To see where the maximum zone-centre phonon frequency without LO shift of WSeS (R3m) comes to 417.31 cm⁻¹ within 0.40 cm⁻¹, I varied the biaxial strain in the (0001) plane and calculated each case with PBE+D3(BJ) in VASP. I can't choose the setting freely. The runs can be done at -0.75, 0, +0.75 and +1.5 % and at no other values.

I began with +0.75 %, which gave 414.34 cm⁻¹.

The result fell short of the target. I needed a second point to find the direction, so I tried +1.5 %. That gave 411.30 cm⁻¹.

Following a straight line through the last two results, I expected the target near +0.02 %. So I tried 0 %, the nearest setting, and got 417.31 cm⁻¹.

Close enough to the target, so I stopped here.

Below are all the runs I just described, in the order I made them.

```
strain (%)  max. phonon at Γ, no LO shift (cm⁻¹)
0.75                                      414.34
1.5                                       411.30
0                                         417.31
```